Which of 10 crystals that contain ruthenium has a density of 5.837 g/cm³, within 0.200 g/cm³? We calculate the density for one candidate at a time with PBE in GPAW. Candidates and their known mean atomic mass:

| candidate | mean atomic mass (u) |
|---|---|
| Ru3O8 (Cmmm) | 39.2 |
| RuSi (P6_3/mmc) | 64.6 |
| Ru11Mo (R32) | 100.6 |
| PdRu3 (Cu3Au type) | 102.4 |
| Co3Ni3Ru2 (P4mm) | 69.4 |
| GaRu3 (P6_3/mmc) | 93.2 |
| TiRuGe (P4/nmm) | 73.9 |
| Ni2PdRuGe4 (Pm) | 76.9 |
| TaCoPtRu (P4mm) | 134.0 |
| Sc3CuRu2 (P-3m1) | 66.8 |

The choice follows a trend seen in earlier results for crystals that contain ruthenium. When the mean atomic mass is higher, the density is mostly higher too.

Candidate 1 is TiRuGe, with a result of 7.520 g/cm³.

Too high. We pick a candidate with a lower mean atomic mass, RuSi (64.6 u). The result is 6.250 g/cm³.

The result is above the target. Next is Ru3O8, whose mean atomic mass is lower, at 39.2 u. It gives 5.840 g/cm³.

This is the crystal the search looked for.